Find the share of Nb replaced by Fe for which the volume per atom of Nb (bcc) equals 12.18 Å³, within 0.30 Å³. The calculations use PBEsol and run in Quantum ESPRESSO. Calculations are available only at 0, 25, 50, 75 and 100 %.

Start with 100 %. The calculation returns 10.89 Å³. Step 2. The value from the first run is too low. That run used an end setting, so all remaining settings lie on one side of it. We take 50 % next. The result is 13.91 Å³. By a linear estimate, the target is reached at about 79 %. We take 75 %, the nearest setting. The run gives 12.32 Å³. This value is close enough to the target of 12.18 Å³. The search stops here.

The next table sums up every run described above. The order is the order of the runs.

| share replaced (%) | volume per atom (Å³) |
|---|---|
| 100 | 10.89 |
| 50 | 13.91 |
| 75 | 12.32 |